For 11 crystals that contain gallium, a minimum direct gap of 3.6 eV is sought, within 0.1 eV. One candidate at a time is calculated, using LDA in VASP 6.6.1. For the structures, an earlier relaxation with PBE was used. The table below gives the known mean atomic mass of every candidate.

```
candidate	mean atomic mass (u)
Al3GaO6 (Cm)	25
GaInBi2O6 (P-6m2)	70
AlGa4P5 (I-4m2)	46
GaInN2 (Pmc2_1)	53
Al3GaS6 (R3)	34
GaPO4 (P3_121)	27
ScGaSi2O7 (C2)	26
GaAlAs2 (C222)	62
Sc2Ga3InN6 (P3m1)	41
LiGaAsI (R3m)	70
Ga2InN3 (Cm)	49
```

Among crystals that contain gallium, a higher mean atomic mass has mostly been found together with a smaller minimum direct gap. The choice of candidates is guided by this. A first calculation is made for LiGaAsI. It gives 0.6 eV. This is too low. So a crystal with a lower mean atomic mass is taken next: Al3GaS6, with 34 u. It gives 1.9 eV. The value is too low. The next candidate, Al3GaO6, has a lower mean atomic mass (25 u). For it, 3.6 eV is obtained. This is the crystal that was looked for, and the search ends.